Of 13 films that contain silicon, one is sought whose ionisation energy is 4.610 eV, within 0.100 eV. Runs use r2SCAN in VASP 6.6.1, one candidate after another. Crystal structures were relaxed with PBEsol before these calculations. The band gap of every candidate is already known from earlier calculations. The values are these.

```
candidate        crystal structure                     film  band gap (eV)
TiSiC2(11-20)                 P3m1                    9.7 Å            1.2
Si3Ge2(001)                   C2/m         10.6 Å, H-capped            1.5
MgSiN2(100)                 Pna2_1                   13.2 Å            2.7
Si3Ge2Sn(100)                 Imm2          8.0 Å, H-capped            1.1
HfSiO4(100)                 P4/nbm                    7.5 Å            4.5
Mg6SiGe2(001)                 Immm                   13.5 Å            0.6
Si3SeO5(110)                     –  11 Å, Se at the surface            3.0
SiGe4Sn(11-20)                P3m1          8.2 Å, H-capped            1.3
SiGe2Sn(11-20)                 R3m          6.2 Å, H-capped            1.6
CdCu2SiTe4(100)              I-42m                   12.2 Å            0.7
Mg2HgSi3N6(110)                  –  10 Å, Hg at the surface            2.5
Si5C(100)                    I-4m2          3.6 Å, H-capped            1.1
SiC3(11-20)                    R3m                    5.6 Å            0.5
```

Earlier results suggest a rule for films that contain silicon. Those with a larger band gap mostly show a higher ionisation energy, and the next candidate is picked accordingly.

1. Si3Ge2(001) is calculated first and gives 5.032 eV.
2. Too high. The next candidate should have a smaller band gap, so Si3Ge2Sn(100) (1.1 eV) is tried. It gives 4.559 eV.

That result meets the target of 4.610 eV, and the search stops after two runs.